We want the pressure at which MgZnO2 (C2/m) has a mean nearest-neighbour distance of 2.067 Å. A deviation of up to 0.002 Å is acceptable. The calculations use rigid-ion Morse in LAMMPS. Only the settings 0, 2.5, 5, 7.5 and 10 GPa are open to us.

The first run, at 2.5 GPa, gives 2.084 Å.

At this point the value is too high. A known fact helps here: pressure usually brings the atoms closer together. It points the search toward 5 GPa. The value for 5 GPa is 2.076 Å.

The last two runs define a straight line. That line hits the target at roughly 7.8 GPa. The run at 7.5 GPa, the nearest setting, gives 2.068 Å.

That result is close enough to the target of 2.067 Å. The search stops here.

The runs above are summarized in the table below. They appear in the order in which they were made.

```
pressure (GPa),mean nearest-neighbour distance (Å)
2.5,2.084
5,2.076
7.5,2.068
```